**Selection of a crystal with a prescribed maximum zone-centre phonon frequency without LO shift from crystals of four elements**

Calculations with PET-OMAD-S in UPET are used to find, among 10 crystals of four elements, one whose maximum zone-centre phonon frequency without LO shift equals 777 cm⁻¹ within 20 cm⁻¹. One candidate is calculated at a time.

The table below lists, for each candidate, the mean nearest-neighbour distance obtained in earlier calculations.

| candidate | structure | mean nearest-neighbour distance (Å) |
|---|---|---|
| In3Sb3As2P4 | Cm | 2.589 |
| BaCu2AsP | P4mm | 2.492 |
| V2AgBiO7 | C2 | 1.807 |
| Ta3VW2N6 | Pmm2 | 2.158 |
| CaMg2BiN | P4/mmm | 2.435 |
| Y3Sc2InN6 | P3m1 | 2.334 |
| Al2In3SbP4 | Cm | 2.461 |
| Y2ScAlN4 | P4mm | 2.124 |
| Ga2InSbAs2 | P3m1 | 2.532 |
| MgZn3Hg2S6 | Cm | 2.375 |

The choice of candidate is guided by earlier results for crystals of four elements: where the mean nearest-neighbour distance is larger, the maximum zone-centre phonon frequency without LO shift is mostly lower.

For MgZn3Hg2S6, the first crystal calculated, the maximum zone-centre phonon frequency without LO shift is 367 cm⁻¹.

Since the result is below target, V2AgBiO7 is chosen for its smaller mean nearest-neighbour distance of 1.807 Å. It gives 880 cm⁻¹.

As the result exceeds the target, the next candidate should have a larger mean nearest-neighbour distance. Y2ScAlN4, with 2.124 Å, yields 784 cm⁻¹.

As the result falls within the tolerance, this crystal is the one the search was for.